**Strain normal to the plane of GaInSbAs (Pmm2) tuned by biaxial strain in the (001) plane**

Task: find the biaxial strain in the (001) plane at which the strain normal to the plane of GaInSbAs (Pmm2) reached -1.571 %, within 0.200 %. Calculations were run with PBEsol in CP2K. Only the settings -1.5, -0.75, +0.75 and +1.5 % were available for runs.

The first run, at -1.5 %, gave 1.496 %.

So far the result was too high. It is known that a crystal that is stretched in a plane usually gets thinner across it. On that basis +0.75 % was chosen next. It gave -0.758 %.

The last two results, joined by a straight line, put the target near +1.56 %. The next run was at +1.5 %, the closest available, and gave -1.536 %.

This result was close enough to the target of -1.571 %, within the tolerance, and the search was finished.